I want the pressure at which GaInS2 (P-6m2) has a lattice parameter a of 3.721 Å, to within 0.002 Å. To find it, I run r2SCAN+D3(BJ)-ATM calculations in the unnamed code. Only the following settings can be computed: 0, 0.5, 1, 1.5 and 2 GPa.

A first run at 1 GPa yields 3.702 Å.

The result is too low. I know that pressure usually shortens the lattice parameters, so the next setting is 0.5 GPa. It gives 3.712 Å.

A straight line through the last two runs reaches the target at about 0.05 GPa. The nearest available setting is 0 GPa, which gives 3.722 Å.

With this I have met the target of 3.721 Å after three runs.